Finding the biaxial strain in the (001) plane that gives Cu2HgSnSe4 (I-42m) a chosen density

The aim is to find the biaxial strain in the (001) plane at which Cu2HgSnSe4 (I-42m) has a density of 6.348 g/cm³, within 0.007 g/cm³. Each run is an AM05 calculation in SIESTA 5.4.2. A run can be set up at -2, -1, 0, +1 and +2 %, but not at any other setting.

The search starts at +1 %. The result is 6.278 g/cm³. The current result is too low, and stretching a crystal usually lowers its density. The search therefore continues with -1 %, which gives 6.349 g/cm³.

This result is close enough to the target, so no further run is needed. An interpolation between the runs puts exactly 6.348 g/cm³ at about -0.97 %.